Here's a search for the biaxial strain in the (001) plane at which SnPbO3 (I4/mcm) has an in-plane stress of 2.008 GPa (tolerance 0.400 GPa). All runs are PBEsol, done in VASP 6.6.1. The calculations can only be done at -1.5, -0.75, +0.75 and +1.5 %. Any answer has to come from that set.

At −1.5 %, the first calculation comes out at −3.963 GPa. The current value is too low, and more stretching needs more tensile stress. That makes −0.75 % the sensible next step. It gave −1.939 GPa. A straight line through the last two runs hits the target at about +0.71 %. The nearest setting available is +0.75 %, which gives 1.851 GPa. That's within the tolerance, so the search is done.